A target ionisation energy among films that contain aluminium

Using LDA in SIESTA 5.4.2, we calculate the ionisation energy of 10 films that contain aluminium one at a time until one comes to 5.723 eV, within 0.100 eV. All structures used here had first been relaxed with PBEsol.

Before starting, we gather the band gaps of the candidates from earlier calculations, as shown in the table below.

```
candidate         crystal structure    film  band gap (eV)
Y2ScAlN4(11-20)                 R3m   6.5 Å          1.197
CaAl2Si2(11-20)               P-3m1   8.3 Å          0.334
AlH3(001)                      Pnnm   8.6 Å          1.899
AlN(110)                  rock salt   7.2 Å          0.817
Al2Ga2GeO8(001)                C2/m  22.9 Å          1.369
AlGaInAs3(11-20)               P3m1   4.1 Å          1.706
NbAlO4(010)                    Pnc2   9.2 Å          2.741
Sc2AlInN4(11-20)               R-3m   7.9 Å          0.712
AlGa4As4P(010)                   Cm   7.9 Å          1.032
AlBPN(010)                       Cm   7.7 Å          0.335
```

Previous results for films that contain aluminium point to a simple trend, in which those with a larger band gap mostly also have a higher ionisation energy. The choice of candidates follows this trend. Our first choice is CaAl2Si2(11-20). Its ionisation energy is 3.810 eV. The result is below the target, so we pick a crystal with a larger band gap. Y2ScAlN4(11-20), at 1.197 eV, gives 3.241 eV. For Y2ScAlN4(11-20) the result moved the wrong way, against the rule of thumb, which shows that the band gap does not settle everything. The search continues. To bring the result up, we choose NbAlO4(010), whose band gap is larger at 2.741 eV. The calculation gives 7.478 eV. Drawing a straight line through the last two points, we expect the target at a band gap of roughly 2.101 eV. AlH3(001), with 1.899 eV, is nearest among those left. Its result is 5.676 eV. So this is the crystal in question, and no further candidates need to be checked.